At what biaxial strain in the (0001) plane does ScInCdO4 (R3m) have a volume per atom of 14.25 Å³, within 0.02 Å³? Calculations with AM05 in SIESTA answer this. Of all possible settings, only 0, +0.8, +1.6 and +2.4 % are covered by calculations.

The search begins at 0 %, with a result of 13.87 Å³. It is known that stretching a crystal usually gives it more volume. With the current value too low, the next run uses +1.6 % and yields 14.13 Å³. A straight line through the last two runs reaches the target at about +2.34 %. The nearest available setting is +2.4 %, which gives 14.25 Å³. The search is complete after three runs, since the result lies within the tolerance.